Runs with SevenNet-l3i5 in SevenNet determine the biaxial strain in the (0001) plane at which Si3Ge4Sn (R3m) has a density of 4.38 g/cm³, within 0.01 g/cm³. Only the settings -2.25, -1.5, -0.75 and 0 % are available for this search.

Starting at 0 %, the calculation gives 4.34 g/cm³. The current value is too low. It is known that stretching a crystal usually lowers its density. This points the search to -1.5 %, and the run there gives 4.42 g/cm³. The last two runs, joined by a straight line, point to about -0.75 %. The search takes -0.75 %, the nearest available, and obtains 4.38 g/cm³. With this result inside the tolerance, the search concludes after three runs.